### Finding the share of Ga replaced by In that gives AlGa2SbAs2 (P3m1) a chosen volume per atom

At which share of Ga replaced by In does the volume per atom of AlGa2SbAs2 (P3m1) come to 27.798 Å³, within 0.200 Å³? The following runs with PBEsol in the unnamed plane-wave code settle this. Only the settings 0, 16.7, 66.7, 83.3 and 100 % can be used for runs.

Our first setting is 100 %. The result is 28.403 Å³. The first run used the setting at one end of the available range, and its result was too high. That leaves only the settings on one side, so the workflow moves on to 66.7 %, which gives 27.096 Å³.

From a straight line through the last two points, the target should lie near 85 %. The nearest setting we can use is 83.3 %, and it gives 27.761 Å³. Since this is close enough to 27.798 Å³, within the tolerance, no further runs are needed. The search took three runs in total.

Here is the full list of runs, kept in the same order as they were made.

```json
[
  {"share replaced (%)": 100, "volume per atom (Å³)": 28.403},
  {"share replaced (%)": 66.7, "volume per atom (Å³)": 27.096},
  {"share replaced (%)": 83.3, "volume per atom (Å³)": 27.761}
]
```